**Adjustment of pressure to reach a specified mean nearest-neighbour distance for Mg2TiSiO6 (R3)**

The pressure required for the mean nearest-neighbour distance of Mg2TiSiO6 (R3) to reach 1.8470 Å, within a tolerance of 0.0010 Å, is located by a series of PBE runs in ABINIT. Runs could be performed at 0, 3, 6 and 9 GPa only.

A value of 1.8704 Å results from the initial calculation at 0 GPa. 3 GPa was tried next, because the value so far was too high and pressure usually brings the atoms closer together. It gave 1.8620 Å. The target is estimated at roughly 8.4 GPa by a straight line through the last two points. The calculation is performed at the nearest available setting, 9 GPa, giving 1.8466 Å. This result is within the tolerance, so the search was concluded.

All runs described above are listed in the table below in the order in which they were performed.

| pressure (GPa) | mean nearest-neighbour distance (Å) |
|---|---|
| 0 | 1.8704 |
| 3 | 1.8620 |
| 9 | 1.8466 |